The question here is at which strain along [0001] under uniaxial stress the density of Nb2AlC (P6_3/mmc) comes to 6.44 g/cm³, to within 0.01 g/cm³. Calculations with PET-OMAD-S in UPET 0.3.1 are used to find it. The settings open to us are limited to 0, +1.2, +2.4 and +3.6 %, so only these can be considered.

We begin at 0 %, which gives 6.51 g/cm³.

We know that stretching a crystal usually lowers its density. With the current value too high, this points to +2.4 % as the next setting, and the run there gives 6.44 g/cm³.

That lies close enough to the target of 6.44 g/cm³, and the search is complete after two runs.